To find which of 11 films that contain vanadium reaches a density of states near the Fermi level of 0.497 states/eV per atom within 0.020 states/eV per atom, we ran PBEsol calculations in GPAW 26.7.0, one candidate at a time. From earlier calculations we had the following values of mean nearest-neighbour distance for the candidates.

```
candidate       crystal structure                    film  mean nearest-neighbour distance (Å)
VP(10-10)               NiAs type                   5.4 Å                                 2.34
YVAl6(100)                   I4mm                   8.0 Å                                 2.69
VMo2Si5Ge(010)                 Cm                   9.0 Å                                 2.54
ScVB2(100)                 Pmn2_1                   6.1 Å                                 1.99
NbVSi4(0001)                    –  8 Å, Nb at the surface                                 2.50
V2W3(110)                    C2/m                  12.3 Å                                 2.55
Zr5Ti3V2(100)                   –   8 Å, V at the surface                                 2.78
ZrVC2(001)                      –   9 Å, V at the surface                                 2.06
TaVC2(10-10)                 R-3m                   4.4 Å                                 2.02
ScVGe4(110)                  F222                   6.5 Å                                 2.54
VMnO4(100)                   Cmmm                   6.3 Å                                 1.81
```

Earlier results for films that contain vanadium showed that those with a larger mean nearest-neighbour distance mostly have a higher density of states near the Fermi level. This guided the choice of candidates. For Zr5Ti3V2(100), the first candidate, the result was 1.220 states/eV per atom. Too high. The next candidate, VMnO4(100), had a smaller mean nearest-neighbour distance of 1.81 Å and came out at 0.411 states/eV per atom. A linear estimate gave about 1.91 Å for the mean nearest-neighbour distance. The closest candidate left was ScVB2(100), with 1.99 Å, and it came out at 0.501 states/eV per atom. So this was the crystal in question, found after three runs.